At which biaxial strain in the (001) plane does the volume per atom of Ca3SnO (Pm-3m) reach 22.023 Å³, within 0.050 Å³? Calculations with MACE-MPA-0+D3(BJ) in MACE answer this. Only the settings -1.5, -0.75, 0, +0.75 and +1.5 % are available for the runs, so the answer has to be one of these.

A first run is made at 0 %, and it gives 22.237 Å³.
The value so far is too high. Since stretching a crystal usually gives it more volume, the next setting to try is -1.5 %, which gives 21.759 Å³.
A linear estimate based on the last two runs gives about -0.67 %. Running at the nearest setting, -0.75 %, yields 22.001 Å³.
This meets the target of 22.023 Å³ within the tolerance, and the search ends.